Target: a mean nearest-neighbour distance of 1.629 Å, within 0.020 Å. Candidates: 14 crystals that contain boron. Each is calculated with PET-MAD-S 1.6 in UPET, one at a time. The candidates and their known mean atomic mass are listed here.

| candidate | mean atomic mass (u) |
|---|---|
| B4PN3 (Cm) | 15 |
| In3BN4 (P-43m) | 51 |
| B6As2PN3 (P31m) | 24 |
| B4SbAsP2 (Pmm2) | 38 |
| AlIn2B3As6 (Cm) | 62 |
| TiB2 (P6/mmm) | 23 |
| B4As3N (P-43m) | 35 |
| Sc3InB2N6 (C2) | 30 |
| AlInB2As4 (R3m) | 58 |
| In2BN3 (Cmc2_1) | 47 |
| CoW2B2 (Immm) | 90 |
| GaBSb2 (P3m1) | 81 |
| Al2BAsP2 (Imm2) | 34 |
| BSbN2 (P-4m2) | 40 |

Among crystals that contain boron, earlier results link a higher mean atomic mass to a larger mean nearest-neighbour distance in most cases. We use this to choose.

TiB2 is calculated first. The mean nearest-neighbour distance is 1.959 Å. The result exceeds the target. We move to B4PN3, with a lower mean atomic mass of 15 u, and get 1.626 Å. This crystal matches the target. No further candidates are needed.